Goal of this workflow: a lattice parameter c of 27.6275 Å (within 0.0500 Å) for NaLiAs2F12 (R-3m), reached by adjusting the pressure. Each run is a PBE calculation in VASP 6.6.1. Only the following settings are available for runs: 0, 1.5, 3, 4.5 and 6 GPa.

The first run, at 4.5 GPa, gives 27.1516 Å.

The current result is too low. It is known that pressure usually shortens the lattice parameters, so the search continues with 1.5 GPa. This gives 27.6262 Å.

This is within the tolerance of the target, so the search stops here.